# Finding the biaxial strain in the plane normal to [001] that gives PbSe (rock salt) a chosen energy above the undeformed crystal

The energy above the undeformed crystal of PbSe (rock salt) is to reach 13 meV/atom within 1 meV/atom. The biaxial strain in the plane normal to [001] needed is found by calculations with r2SCAN in the unnamed code. Of all settings, only +0.5, +1, +1.5, +2, +2.5 and +3 % can be used for runs.

At +1 %: 2 meV/atom. It is known that the energy rises as the crystal is deformed further. With the value too low, this favours +2.5 %, which gives 14 meV/atom. That matches 13 meV/atom within tolerance, and the search stops here, after two runs.